### Volume per atom of NiCu (P3m1) as a function of pressure

Which pressure gives NiCu (P3m1) a volume per atom of 10.97 Å³ within 0.02 Å³? Calculations with PET-OMat-S in UPET answer this. Runs are restricted to 0, 2, 4 and 8 GPa, with no intermediate settings possible.

We start at 0 GPa and obtain 11.22 Å³.

The search moves to 4 GPa, because the value is too high and pressure lowers the volume per atom. The result there is 10.98 Å³.

With the result this close to 10.97 Å³, within the tolerance, no further runs are needed. The search took two runs.